This search sought the strain along [0001] under uniaxial stress giving Al2GaP3 (P3m1) a volume per atom of 21.03 Å³, within 0.02 Å³. All runs used PBEsol with CP2K. Runs were possible only at 0, +1, +2 and +3 %.

At 0 %, the first run gave 20.66 Å³. The value so far was too low. Since stretching a crystal usually gives it more volume, the next run used +1 %, which gave 20.77 Å³.

A straight line through the last two runs reached the target at about +3.4 %. The nearest available setting, +3 %, gave 21.03 Å³. This was close enough to 21.03 Å³ to end the search. In total it took three runs.

The table below records every run from this study in the order it was carried out.

<table>
<tr><th>strain (%)</th><th>volume per atom (Å³)</th></tr>
<tr><td>0</td><td>20.66</td></tr>
<tr><td>1</td><td>20.77</td></tr>
<tr><td>3</td><td>21.03</td></tr>
</table>